# The longitudinal speed of sound of crystals that contain silicon and a search for a target value

Here we search 10 crystals that contain silicon for a longitudinal speed of sound of 5.441 km/s. The tolerance is 0.100 km/s. We calculate one candidate after the other with MACE-MPA-0 in MACE. We do not need to calculate the mean atomic mass. It is known for all candidates:

| candidate | structure | mean atomic mass (u) |
|---|---|---|
| Si3Ge3Sn2 | Pc | 67 |
| Nb2NiSi2 | Immm | 60 |
| HfNiSi2 | P4/mmm | 73 |
| Ta5SiC6 | P31m | 84 |
| Zn4SiGe3N8 | P1 | 39 |
| TiNiSi | P-62m | 45 |
| Mn2SiB | Pmn2_1 | 37 |
| MnCd2SiO6 | Fm-3m | 40 |
| Y2Si3N4O3 | P-42_1m | 31 |
| Si3SnC4 | P-43m | 31 |

We can lean on earlier results for crystals that contain silicon. In those, crystals with a higher mean atomic mass mostly had a lower longitudinal speed of sound. The choice follows this trend.

1. We start with Si3SnC4. The result is 8.637 km/s.
2. This is too high, so we go to a crystal with a higher mean atomic mass. That is HfNiSi2, with 73 u. Its result is 5.383 km/s.

The search is over after two runs: this crystal is the one we were looking for.